A formation energy of -1.8058 eV/atom, within 0.1000 eV/atom, was sought among 13 crystals of space group C2/m by calculating one candidate at a time with PBEsol in VASP. Each candidate's mean atomic mass, known beforehand, is shown below.

```
candidate	mean atomic mass (u)
CdCu2SnO4	53
Li3TaCo2O6	35
HfW2SnTe8	140
ScTaO4	48
ScAlSb2O6	41
CoPt2Rh	138
Fe3Ni2	57
HfTiGe2O8	42
SiGeSn	73
TaNb2C3	67
NaLi5Br2Cl4	30
ZrHfCN	74
TiO2	27
```

Earlier results for crystals of space group C2/m show that those with a higher mean atomic mass mostly have a higher formation energy. This relation was used to guide the choice of candidates.

For HfW2SnTe8, the first candidate, the calculation gave -0.1411 eV/atom. A crystal with a lower mean atomic mass was needed after this high value, and ZrHfCN, at 74 u, was calculated, giving -1.5302 eV/atom. A straight line through the last two results places the target at a mean atomic mass of about 61 u. Of the remaining candidates, Fe3Ni2 comes nearest (57 u), and it gave 0.0294 eV/atom. Contrary to expectation, the result for Fe3Ni2 lies further from the target, so the mean atomic mass alone is not decisive. Further candidates were then calculated. A crystal with a lower mean atomic mass was needed after this high value, and NaLi5Br2Cl4, at 30 u, was calculated, giving -1.7870 eV/atom. The search was accordingly concluded, this crystal being the one that was looked for.